The aim is to find the biaxial strain in the (10-10) plane at which the minimum direct gap of Cd2SiSnO6 (R3) reaches 3.327 eV, within 0.008 eV. Calculations with HSE06@PBE in GPAW 26.7.0 answer this. Before these calculations, all structures were relaxed with PBEsol. The search is restricted to -3.6, -2.4, -1.2 and 0 %, since runs are possible at these settings alone.

Starting at -3.6 %, the calculation returns 3.490 eV.

The first run was made at an extreme setting. Its result was too high. This left only the settings on one side as candidates. The next choice was -2.4 %, which gave 3.452 eV.

The change was in the right direction but insufficient. The search continues at -1.2 %, which yields 3.396 eV.

A straight line through the last two runs reaches the target at about +0.3 %. The nearest available setting is 0 %, which gives 3.325 eV.

The result meets the target of 3.327 eV within the tolerance. No further run is needed, and the search ends after four runs.